**Search among films with (001) faces for a given ionisation energy**

This search covers 15 films with (001) faces. The target ionisation energy is 6.317 eV, within 0.100 eV. Candidates are calculated one after the other with PBEsol in GPAW.

For each candidate, earlier calculations provide the mean nearest-neighbour distance. These values are listed below.

```
candidate,crystal structure,film,mean nearest-neighbour distance (Å)
CdSnO3(001),Pnma,5.5 Å,2.0551
TiGe2O6(001),C2,5.8 Å,1.7440
Ba2PbO4(001),I4/mmm,13.3 Å,2.3008
CaTe(001),rock salt,12.6 Å,3.1140
KTlCl2(001),–,"12 Å, Tl at the surface",3.0423
TaCuS3(001),Pnma,5.8 Å,2.2538
Ge2PbSe3(001),–,"9 Å, Ge at the surface",2.7979
SnF2(001),P4_12_12,8.2 Å,2.0737
Na3Ag2Cl5(001),–,"14 Å, Ag at the surface",2.7220
PbF2(001),P2_12_12_1,16.1 Å,2.2852
Rb2CuBr2Cl2(001),Cmce,3.6 Å,2.5600
KClO4(001),Pnma,7.3 Å,1.6850
Y2HfO5(001),Cmcm,16.1 Å,2.0939
GeO2(001),rutile,8.7 Å,1.8315
Ca2MgO3(001),–,"14 Å, Mg at the surface",2.2336
```

Earlier data on films with (001) faces: mean nearest-neighbour distance and ionisation energy mostly move in opposite directions. So a larger mean nearest-neighbour distance points to a lower ionisation energy. This guides the selection.

The first candidate, Ca2MgO3(001), gives 5.577 eV. The last result is too low, so the search moves to a smaller mean nearest-neighbour distance. GeO2(001) (1.8315 Å) gives 7.013 eV. A straight line through the last two results puts the target at a mean nearest-neighbour distance of about 2.0264 Å. Closest among those left is CdSnO3(001) (2.0551 Å), which gives 6.336 eV. This crystal meets the target. The search is complete.